The minimum direct gap of 12 crystals of four elements is to be calculated with SCAN+rVV10 in VASP, one candidate at a time, until one meets 0.69 eV within 0.08 eV. The crystal structures used here had been relaxed beforehand with a different method, r2SCAN. The following table collects the mean atomic mass, which is known in advance for all candidates.

```
candidate,structure,mean atomic mass (u)
BeAg2SnSe4,I-4,82
TaVBi2O8,P2/c,65
CuTeCN,P6_3mc,54
AlCuSeS,P-4,50
ZrZnCu2Se4,I-42m,75
Zn2SiSnO6,R3,37
AlIn4As2P3,R3m,73
GaCuSeS,P-4,61
CuSeCN,P6_3mc,42
AlB4As2P3,R3m,31
CdAg2SiS4,I-42m,61
AlGa4As2P3,R3m,55
```

The choice of candidates was guided by earlier results for crystals of four elements, in which a higher mean atomic mass mostly came with a smaller minimum direct gap.

The first calculation, for ZrZnCu2Se4, yields 0.98 eV.

The result is above the target, so BeAg2SnSe4, with a higher mean atomic mass of 82 u, is calculated next and gives 0.73 eV.

This crystal therefore meets the target of 0.69 eV, which completes the search after two runs.